# Selecting from crystals that contain boron by density of states near the Fermi level

Among 10 crystals that contain boron, one with a density of states near the Fermi level of 0.225 states/eV per atom, within 0.010 states/eV per atom, is sought. Candidates are calculated one at a time with LDA in ABINIT. Before these calculations, the structures were relaxed with r2SCAN. Already known for each candidate is the mean atomic mass, listed as follows.

```json
[
  {"candidate": "HfB2", "structure": "P6/mmm", "mean atomic mass (u)": 66.70},
  {"candidate": "WB", "structure": "Cmcm", "mean atomic mass (u)": 97.33},
  {"candidate": "MoB", "structure": "Cmcm", "mean atomic mass (u)": 53.38},
  {"candidate": "MoB2", "structure": "I4_1/amd", "mean atomic mass (u)": 39.19},
  {"candidate": "TaB2", "structure": "I4_1/amd", "mean atomic mass (u)": 67.52},
  {"candidate": "TaSn2B", "structure": "P3m1", "mean atomic mass (u)": 107.29},
  {"candidate": "InBAsP", "structure": "R3m", "mean atomic mass (u)": 57.88},
  {"candidate": "GaBSbAs", "structure": "Pmm2", "mean atomic mass (u)": 69.30},
  {"candidate": "NbB2", "structure": "I4_1/amd", "mean atomic mass (u)": 38.18},
  {"candidate": "BSbAsP", "structure": "R3m", "mean atomic mass (u)": 59.62}
]
```

Among crystals that contain boron, a higher mean atomic mass has mostly come with a lower density of states near the Fermi level in earlier results, which guides the selection.

For MoB, the first candidate, the density of states near the Fermi level comes out as 0.459 states/eV per atom. Too high. Moving to a higher mean atomic mass, the next candidate is WB (97.33 u), which gives 0.406 states/eV per atom. Since the result is too high, TaSn2B is taken next, with its higher mean atomic mass of 107.29 u. It gives 0.223 states/eV per atom. The result meets the target of 0.225 states/eV per atom within the tolerance, so this is the crystal sought.